The task: find one of 8 crystals that contain boron whose Young's modulus is 109.4 GPa, within 8.0 GPa. We calculate candidates one by one with PET-OMAD-S in UPET.

Earlier calculations give the mean nearest-neighbour distance of each candidate. The table lists them.

```
candidate          mean nearest-neighbour distance (Å)
Al2GaInBAs5 (R3m)                               2.3645
YZr3B8 (P6/mmm)                                 2.0578
YRu3B2 (P6/mmm)                                 2.3088
Ga7BN8 (Pm)                                     1.8255
BNO4 (I-4)                                      1.3921
AlIn4BP6 (P3m1)                                 2.3700
AlGaBP3 (P3m1)                                  2.1603
In7BAs8 (Pmm2)                                  2.4932
```

Earlier results for crystals that contain boron show that those with a larger mean nearest-neighbour distance mostly have a lower Young's modulus. We use this to guide the choice. We start with AlIn4BP6. The result is 75.7 GPa. The result lies below the target. The next candidate needs a smaller mean nearest-neighbour distance. We take YRu3B2 (2.3088 Å) and get 255.4 GPa. The result lies above the target. The next candidate needs a larger mean nearest-neighbour distance. We take Al2GaInBAs5 (2.3645 Å) and get 90.5 GPa. Compare the remaining candidates with the range from 2.3088 Å to 2.3645 Å. The results so far and the search rule put the wanted mean nearest-neighbour distance inside this range. No untried candidate lies inside it. The search therefore ends without a result. Of the crystals computed, Al2GaInBAs5 gives the closest value, 90.5 GPa.